Locating a specified band gap among crystals of two elements

For 10 crystals of two elements, the band gap is calculated with r2SCAN+rVV10 in the unnamed plane-wave code, candidate by candidate, until one reaches 2.57 eV within 0.20 eV.

Each candidate's mean atomic mass is available in advance and appears in the table below.

| candidate | mean atomic mass (u) |
|---|---|
| HfS2 (CdI2 type) | 80.9 |
| LaN (P6_3mc) | 76.5 |
| TaF5 (C2/m) | 46.0 |
| Li2O (antifluorite) | 10.0 |
| HgTe (P3_121) | 164.1 |
| TeO3 (C2/m) | 43.9 |
| SrCl2 (R3m) | 52.8 |
| SnS (GeS type) | 75.4 |
| SiS2 (I-42d) | 30.7 |
| PbS (rock salt) | 119.6 |

Among crystals of two elements, a higher mean atomic mass mostly goes with a smaller band gap, according to earlier results. This guides the choice of candidates.

The first run, for SnS, yields a band gap of 1.02 eV. To raise the result, the search moves to a lower mean atomic mass, choosing TaF5 (46.0 u). Its result is 6.32 eV. The result is too high, so the next candidate has a higher mean atomic mass: SrCl2, with 52.8 u. It gives 4.75 eV. The search ends without a match. Based on the results so far and the rule that guided the search, the wanted crystal should have a mean atomic mass between 52.8 u and 75.4 u, but none of the untried candidates falls in this range. The closest result came from SnS, with 1.02 eV.